# Adjustment of biaxial strain in the (001) plane to reach the required band gap of Y3AlO6 (Cm)

For Y3AlO6 (Cm), the biaxial strain in the (001) plane is varied until the band gap equals 5.68 eV within 0.02 eV. Each run is an HSE06@PBE calculation in GPAW 26.7.0. Structures: relaxed in advance with PBEsol, not with the method used for these values. Calculations can be carried out for -2.4, -1.2, 0, +1.2 and +2.4 % only, and at no other setting.

The first run, at 0 %, gives 5.51 eV. Too low. To establish the direction, the next run is at +2.4 %, which gives 5.36 eV. The last two runs, joined by a straight line, give an estimate of about -2.7 %. The next run is at -2.4 %, the nearest setting available, and gives 5.69 eV. This meets the target. Final setting: -2.4 %. Final value: 5.69 eV. Runs used: three runs.

Runs described above, in the order in which they were made:

```
strain (%)  band gap (eV)
0                    5.51
2.4                  5.36
-2.4                 5.69
```